Search over biaxial strain in the (001) plane for a target strain normal to the plane in Fe2CoNiB4 (Pm)

For Fe2CoNiB4 (Pm), runs with PET-OMat-S in UPET 0.3.1 search for the biaxial strain in the (001) plane that brings the strain normal to the plane to 2.48 %, within 0.20 %. Runs are possible only at -2, -1, +1 and +2 %.

The search begins at +1 %, with a result of -1.10 %.

The value so far is too low. Since a crystal that is stretched in a plane usually gets thinner across it, the next run moves to -1 %, which gives 1.15 %.

From the last two results, a straight line suggests roughly -2.2 %. The nearest choice is -2 %, which gives 2.36 %.

This falls within the tolerance, so the search for 2.48 % ends with three runs.